For Ga2AsP (Pm), the share of As replaced by Sb is varied until the mean nearest-neighbour distance lies within 0.0030 Å of 2.3933 Å. The mean nearest-neighbour distance at each setting is calculated with r2SCAN in the unnamed code. Runs are available only at 0, 33.3, 66.7 and 100 %.

At 0 %, the starting point, the result is 2.3840 Å. The first result, obtained at the outermost setting, is under the target. All remaining settings therefore lie in one direction, and the next run, with 33.3 %, gives 2.3986 Å. No setting meets the target. The neighbours 0 % and 33.3 % bracket 2.3933 Å without either falling within the tolerance. 33.3 % comes closest, at 2.3986 Å, and linear interpolation places the target near 21 %.